### The strain along [100] under uniaxial stress that brings KInSeO (Pmm2) to a chosen volume per atom

The goal is to find the strain along [100] under uniaxial stress at which the volume per atom of KInSeO (Pmm2) comes to 24.81 Å³, give or take 0.03 Å³. The tool for this is LDA, run in SIESTA. The calculations could be run only at -2.4, -1.2, 0, +1.2 and +2.4 %.

A first run at -1.2 % returns 24.50 Å³. The result is too low. Basic physics says that stretching a crystal usually gives it more volume. This makes +1.2 % the sensible next setting. It returns 24.82 Å³. It lies within the tolerance of the target. No further run is needed. By interpolation, the value would hit 24.81 Å³ exactly at roughly +1.12 %.